## Search for a target minimum direct gap among crystals that contain sulfur

The search looks among 13 crystals that contain sulfur for one with a minimum direct gap of 1.1 eV, within 0.1 eV. Candidates are calculated one by one with r2SCAN+rVV10 in the unnamed plane-wave code. Below, each candidate is listed with its known mean atomic mass.

```
candidate    structure  mean atomic mass (u)
PtSnSe2S2         C2/m                  89.3
H8C16S3     P2_12_12_1                  11.0
H2C9S2I2N2         P-1                  26.8
HgSnPb4S6        P-3m1                 111.7
GaS               R-3m                  50.9
CdPbS2          I4/mcm                  95.9
CrMoSO5             Pm                  32.5
Zn5TeSe3S         Imm2                  72.3
H5C5SN3            P-1                   9.9
SnSeS             C2/m                  76.6
Cu2GeTeS2         Imm2                  65.2
PtSnS4            Imma                  73.7
As2S3             C2/m                  49.2
```

Among crystals that contain sulfur, a higher mean atomic mass has mostly gone with a smaller minimum direct gap in earlier results. The search uses this to pick the next candidate. The first candidate is CdPbS2, with a minimum direct gap of 0.3 eV. The target lies above this value, so Cu2GeTeS2, at a lower mean atomic mass of 65.2 u, is calculated next: 0.5 eV. The result falls short of the target. CrMoSO5, whose mean atomic mass is lower at 32.5 u, follows and gives 1.4 eV. A straight line through the last two results puts the target at a mean atomic mass of about 43.4 u. As2S3 comes nearest among those left, at 49.2 u, and gives 1.1 eV. The search ends with this crystal, which meets the target of 1.1 eV after four runs.